## Effect of strain along [1-100] under uniaxial stress on the minimum direct gap of Ga3InSe3S (P3m1)

The aim is the strain along [1-100] under uniaxial stress giving Ga3InSe3S (P3m1) a minimum direct gap of 0.23 eV, within 0.02 eV, found by PBE calculations in GPAW. Before these calculations, the structures were relaxed with PBE+D3(BJ). The computed data cover only the settings 0, +1.5, +3 and +4.5 %.

At 0 % the result is 0.56 eV.
Since the result at the extreme setting was already too high, the search continues on the one remaining side with +3 %, which gives 0.34 eV.
A linear estimate places the target at about +4.5 %. The run at the nearest setting, +4.5 %, yields 0.24 eV.
The result matches the target of 0.23 eV within the tolerance, so the search ends after three runs.